We want to find the biaxial strain in the (100) plane that brings the volume per atom of InPS4 (I-4) to 23.403 Å³, within 0.050 Å³. The volume per atom is calculated with PBEsol, using the unnamed code. Calculations can be run only at the following settings: -1.5, -0.75, 0, +0.75 and +1.5 %.

We start at +0.75 %, which gives 24.119 Å³. With the result too high, the choice of the next setting follows from the fact that stretching a crystal usually gives it more volume. Running -0.75 % gives 23.641 Å³.

From the last two runs, a linear estimate places the target near -1.50 %. The run at -1.5 %, the nearest available setting, gives 23.410 Å³. This meets the tolerance, and no further runs are needed.